For MoS2 (R3m), which share of S replaced by Se gives a lattice parameter a of 3.180 Å, within 0.006 Å? Each run is a PBE+D3(BJ) calculation in GPAW 26.7.0. The set of possible settings is fixed. It consists of 0, 25, 50, 87.5 and 100 %.

Start at 0 %. Result: 3.152 Å. A value that is too low at an end setting leaves one direction open. The search takes that direction. 50 % gives 3.213 Å.

A straight line through the last two runs reaches the target at about 23 %. The nearest available setting is 25 %. It gives 3.181 Å. The tolerance is met. The search stops here.